Finding the pressure that gives Sc2Al3B3N8 (Pm) the right lattice parameter c

At what pressure does Sc2Al3B3N8 (Pm) arrive at a lattice parameter c of 9.2336 Å, give or take 0.0060 Å? The search below answers this with PBEsol calculations in VASP. Runs are available at 0, 2, 4 and 8 GPa and at no other settings.

At 0 GPa, the opening run comes out at 9.2618 Å. It is known that pressure usually shortens the lattice parameters. Since the value found so far is too high, the search shifts accordingly to 2 GPa, where the result is 9.2321 Å. The result sits close enough to the target to count as a hit, and the search finishes after two runs.